Using PBEsol in GPAW 26.7.0, we search for the biaxial strain in the (110) plane that brings the strain normal to the plane of LiAlSi (half-Heusler) to 0.9 %, accepting any result within 0.1 %. The available settings are -2, -1, +1 and +2 %, and any answer must come from this list.

A first run at -1 % yields 0.4 %. Our current value was too low. Physics helps here: a crystal that is stretched in a plane usually gets thinner across it. That fixes the side of the next setting, -2 %, and the run there gave 0.8 %. This lies close enough to the target value of 0.9 %, so no further runs are needed.